Calculations with vdW-DF-cx, performed in SIESTA, are used to locate the biaxial strain in the (0001) plane at which Sc4GeTe7 (P-3m1) has a strain normal to the plane of 0.465 %, within 0.100 %. Within this study, a crystal can be computed at -1.6, -0.8, +0.8 and +1.6 % only.

At +1.6 %, the starting point, the calculation returns −0.926 %. It is well established that a crystal that is stretched in a plane usually gets thinner across it. As the current result was too low, the setting −0.8 % was the sensible next choice, and it returned 0.526 %. With this result inside the tolerance, the search is complete after two runs. An interpolation between the calculated points places the exact value of 0.465 % near −0.699 %.